**Search among crystals of three elements for a chosen elastic constant C44**

Question: which of 11 crystals of three elements has an elastic constant C44 of 38.82 GPa, within 4.00 GPa? Method: PET-OMat-S in UPET, one candidate per run.

For each candidate, the volume per atom is known from earlier calculations. The values follow.

| candidate | structure | volume per atom (Å³) |
|---|---|---|
| TaCrN2 | R-3m | 9.66 |
| AlCo5Ag6 | P3m1 | 14.87 |
| TiNiSi4 | R-3m | 14.84 |
| Al5CoAg2 | P-3m1 | 15.63 |
| ZnPtF6 | R-3 | 13.23 |
| MnFe2Co9 | P4/mmm | 11.01 |
| TaVN | P3m1 | 12.17 |
| Ca4P2O | I4/mmm | 21.95 |
| Al2Cu2Ag | R3m | 14.56 |
| KVS2 | R3m | 20.89 |
| Rb2WCl6 | Fm-3m | 30.11 |

The choice is guided by earlier results for crystals of three elements. In these, a larger volume per atom mostly comes with a lower elastic constant C44.

Starting with Rb2WCl6 gives 6.96 GPa. Too low. KVS2 is chosen next for its smaller volume per atom of 20.89 Å³. The result is 28.78 GPa. Linear estimate from the last two results: volume per atom of about 16.65 Å³. Nearest remaining candidate: Al5CoAg2, at 15.63 Å³. Result: 22.47 GPa. The result for Al5CoAg2 moved away from the target, against the rule of thumb. The volume per atom is not all that counts. Since the value falls short of the target, the next candidate was chosen with a smaller volume per atom. This is ZnPtF6, at 13.23 Å³, and the result was 36.22 GPa. That is close enough to 38.82 GPa. This crystal is the one looked for.